The search covers 9 crystals that contain aluminium and looks for an effective hole mass of 0.8 mₑ within 0.1 mₑ. Each candidate is calculated in turn with LAK in VASP 6.6.1. The structures were relaxed beforehand with PBE. From earlier calculations, the candidates have the following values of minimum direct gap:

| candidate | minimum direct gap (eV) |
|---|---|
| AlGa5N6 (Cm) | 2.886 |
| Al3InO6 (Cm) | 3.471 |
| ScTa2AlO8 (Imm2) | 3.426 |
| Al2Ga3P5 (I-4m2) | 2.267 |
| ScAl3B2N6 (P3m1) | 3.635 |
| AlGaO3 (R3c) | 4.740 |
| Al3Ga3AsP5 (Pmm2) | 2.207 |
| Al5Sb3As2 (I-4m2) | 1.638 |
| Al2GaBN4 (Pm) | 4.451 |

Within crystals that contain aluminium, candidates with a larger minimum direct gap have mostly shown a larger effective hole mass in earlier results, which directs the selection.

Starting with Al3Ga3AsP5, the result is 0.3 mₑ. This is too low, so the next candidate has a larger minimum direct gap: AlGa5N6, with 2.886 eV. It gives 0.5 mₑ. Linear estimate: minimum direct gap of about 3.905 eV. Nearest remaining candidate: ScAl3B2N6 (3.635 eV), giving 0.8 mₑ. This crystal is the match, found after three runs.